Screening crystals that contain sulfur for a target density

I looked for a density of 8.277 g/cm³, within 0.080 g/cm³, among 10 crystals that contain sulfur. Each candidate was calculated in turn, using PBEsol in VASP.

Here are the candidates with their known mean atomic masses:

<table>
<tr><th>candidate</th><th>mean atomic mass (u)</th></tr>
<tr><td>MoSO4 (Cmmm)</td><td>32</td></tr>
<tr><td>AgBS2 (R3m)</td><td>46</td></tr>
<tr><td>Li2TaOsS6 (R3)</td><td>58</td></tr>
<tr><td>Zn2In2Se3S (P4/mmm)</td><td>79</td></tr>
<tr><td>Zn6TeSe3S2 (Pm)</td><td>68</td></tr>
<tr><td>NbRe3Te4S4 (R3m)</td><td>108</td></tr>
<tr><td>ZnSiCS (P3m1)</td><td>34</td></tr>
<tr><td>MgCd2SeS2 (I-4m2)</td><td>65</td></tr>
<tr><td>Cd5Te3SeS (Pm)</td><td>106</td></tr>
<tr><td>ZnCd3S4 (P-43m)</td><td>66</td></tr>
</table>

Earlier results for crystals that contain sulfur show that those with a higher mean atomic mass mostly have a higher density. I used that to pick the next candidate.

1. The first run was for AgBS2. It gave a density of 4.771 g/cm³.
2. The result was below the target. So I went to a higher mean atomic mass and chose NbRe3Te4S4 (108 u). That gave 8.265 g/cm³.

That matches 8.277 g/cm³ within the tolerance. This is the one. It took two runs.